Problem: at which biaxial strain in the (100) plane does the volume per atom of SnSiO4 (Cmmm) reach 10.228 Å³, to within 0.030 Å³? This is answered by calculations with PBE in SIESTA. The available settings are -1.6, -0.8, 0, +0.8 and +1.6 %. Runs cannot be performed anywhere else.

A first calculation at -1.6 % yields 10.116 Å³.

At present the value is too low. It is known that stretching a crystal usually gives it more volume, so the search moves to 0 %. This gives 10.373 Å³.

A straight line through the two latest results meets the target near -0.90 %, so the next run is at -0.8 %: 10.242 Å³.

This falls within the tolerance, which ends the search.